For Cu3N (ReO3 type), we look for the shear strain between [001] and [110] that gives a band gap of 1.78 eV within 0.01 eV. The band gap is calculated with M06, using VASP. The structures used here are not relaxed with the same method. They were relaxed earlier with r2SCAN. Runs can be done at 0, +1.8, +3.6 and +5.4 %, and at no other setting.

The first setting tried is 0 %, which gives 1.89 eV. The result of the first run, made at the edge of the range of settings, was above the target. This leaves settings on one side only. Of these, +3.6 % is run next, with the result 1.78 eV. The result meets the target of 1.78 eV within the tolerance. The search stops here.